A mean nearest-neighbour distance of 2.49 Å, within 0.02 Å, is wanted from one of 9 crystals that contain copper. Calculations with r2SCAN in VASP 6.6.1 test the candidates one after another.

The mean atomic mass of every candidate is known in advance. It is listed below.

| candidate | structure | mean atomic mass (u) |
|---|---|---|
| LiCu | P4/mmm | 35.24 |
| CdCuAgSnSe4 | I-4 | 89.80 |
| ZnCu2PbSe4 | I-4 | 89.44 |
| SrCuO2 | P4/mmm | 45.79 |
| Al3Cu2Ru | Fmm2 | 51.52 |
| Cu3Au3Sn5Bi | P3m1 | 132.01 |
| Gd2CuO4 | I4/mmm | 63.15 |
| Cu2Ge | antifluorite | 66.57 |
| Ta3Cu4 | I4/mmm | 113.86 |

In crystals that contain copper, a higher mean atomic mass tends to come with a larger mean nearest-neighbour distance. Earlier results show this, and it steers the next pick.

We start with Gd2CuO4, which gives 2.13 Å. That is too low. So we take a crystal with a higher mean atomic mass: Ta3Cu4, at 113.86 u. It gives 2.60 Å. Since the value is too high, the next candidate has a lower mean atomic mass. That is ZnCu2PbSe4, with 89.44 u. Its result is 2.45 Å. Assuming a straight line through the last two results, the target lies at a mean atomic mass of about 95.95 u. We pick CdCuAgSnSe4, whose mean atomic mass of 89.80 u is closest, and get 2.49 Å. So this crystal is the one. The search took four runs.